The task is to find the strain along [010] under uniaxial stress that gives Ge2SnTe2S (Cm) a volume per atom of 27.866 Å³, to within 0.010 Å³. The volume per atom is calculated with PBE in the unnamed plane-wave code. The available runs are limited to -1, 0, +1 and +2 %.

The first run, at 0 %, gives 27.658 Å³. The value so far is too low. It is known that stretching a crystal usually gives it more volume. The next setting is therefore +2 %, on the side this points to. It gives 27.861 Å³. The tolerance is satisfied. The search therefore ends.